Adjusting biaxial strain in its plane to obtain a given film height for W2Se3S (single layer)

Calculations with PBE, run in VASP, are used to locate the biaxial strain in its plane at which the film height of W2Se3S (single layer) comes to 3.413 Å, with a tolerance of 0.005 Å. Calculations are available at 0, +1.2, +2.4 and +4.8 % and at no other settings.

We begin at +2.4 %, where the calculation yields 3.359 Å.

The value falls short of the target, but one run alone does not reveal which way the setting should change. A second run at +4.8 % gives 3.308 Å.

According to a straight line through the two most recent results, the target lies at about -0.1 %. Since the nearest setting available is 0 %, the next run is made there and gives 3.414 Å.

The target of 3.413 Å is thereby met within the tolerance, after three runs in all.